For ZrHf3O8 (Pmm2), we search for the biaxial strain in the (100) plane that gives a strain normal to the plane of 1.0 % within 0.2 %. The runs use MACE-MPA-0 in MACE. Calculations are available only at -2.4, -1.2, +1.2 and +2.4 %.

The search begins at -2.4 %, with a result of 2.2 %. Because a crystal that is stretched in a plane usually gets thinner across it, a result that is too high points to -1.2 %. That setting gives 1.0 %. It matches the target of 1.0 % within the tolerance. No further runs are needed.